At which biaxial strain in the (0001) plane does SiGe3 (P3m1) attain a mean nearest-neighbour distance of 2.3866 Å within 0.0030 Å? I address this question with PW91 in GPAW. I could only run calculations at -4.5, -3, -1.5 and 0 %, so the answer is restricted to these settings.

The initial run at 0 % gives a value of 2.4475 Å. At this point my result was too high. It is known that stretching a crystal usually moves its atoms apart, so the next setting I chose was -1.5 %, and it yielded 2.4275 Å.

From a linear estimate based on the last two runs, I expect the target near -4.6 %. I run the closest available setting, -4.5 %, and obtain 2.3847 Å. This is close enough to 2.3866 Å to meet the tolerance, and I stopped there.